PBEsol calculations in GPAW 26.7.0 are used to find, among 15 films with (100) faces, one with a net spin moment per atom of 0.80 μB. A result within 0.05 μB counts as a match. Candidates are calculated one by one.

Below is the density of states near the Fermi level for every candidate. These values were calculated earlier.

```
candidate      crystal structure                    film  DOS within 0.2 eV of the Fermi level (states/eV per atom)
CoRuSiGe(100)               P2_1                   9.2 Å                                                      0.530
CrO2(100)               P4_2/mnm                   6.6 Å                                                      0.411
Mn2As(100)                P4/nmm                   5.3 Å                                                      0.926
VCuTeO(100)               P4/nmm                   7.2 Å                                                      0.582
CoPdGe(100)               P4/nmm                   7.1 Å                                                      1.057
Co3Pd(100)                  Imm2                   7.7 Å                                                      1.096
LaMnSi(100)               P4/nmm                   8.0 Å                                                      0.972
TiVO4(100)                 I-4m2                   3.7 Å                                                      0.555
CsMnP(100)                P4/nmm                   5.7 Å                                                      0.593
FeNi4(100)                  C2/m                   7.1 Å                                                      1.391
V2AlGa4(100)                   –  9 Å, Al at the surface                                                      0.557
VPd3(100)                 I4/mmm                   7.6 Å                                                      1.012
Fe2As(100)                P4/nmm                   7.1 Å                                                      1.061
VMnAs(100)                P4/nmm                   7.1 Å                                                      0.947
Mn2CuSn(100)                Ama2                   8.6 Å                                                      0.794
```

Earlier data on films with (100) faces link the density of states near the Fermi level to the net spin moment per atom. A higher density of states near the Fermi level there mostly means a larger net spin moment per atom. This directs the search. The first run is for TiVO4(100). Its net spin moment per atom is 0.10 μB. The value falls short. Moving to a higher density of states near the Fermi level, the next candidate is Mn2As(100) (0.926 states/eV per atom). It gives 1.93 μB. Linear estimate from the last two results: density of states near the Fermi level of about 0.697 states/eV per atom. Nearest remaining candidate: Mn2CuSn(100), at 0.794 states/eV per atom. Result: 1.37 μB. By a straight line through the last two results, the target lies at a density of states near the Fermi level of about 0.660 states/eV per atom. Among those not yet calculated, CsMnP(100) is closest, with 0.593 states/eV per atom. Its result is 0.83 μB. This crystal is the one sought. The search ends.